This entry determines, by revPBE+D3(BJ) calculations in GPAW, the thickness of a film with (10-10) faces at which InP (wurtzite) attains an electron affinity of 3.747 eV within 0.040 eV. The structures used here had been relaxed beforehand with PBE, not with the method of the calculations themselves. The available settings are limited to 3.6, 7.3, 10.9 and 14.6 Å. No other settings can be run.

I start at 14.6 Å and obtain 4.050 eV. I began at an extreme setting, and the value came out too high. That leaves the settings on a single side, and of these I take 10.9 Å next. The result is 3.938 eV. That moved toward the target without reaching it. I continue in the same direction to 7.3 Å and get 3.767 eV. The result falls inside the tolerance, and I stop the search at this point.

The following table collects the runs I have described, kept in the order I ran them.

| thickness (Å) | electron affinity (eV) |
|---|---|
| 14.6 | 4.050 |
| 10.9 | 3.938 |
| 7.3 | 3.767 |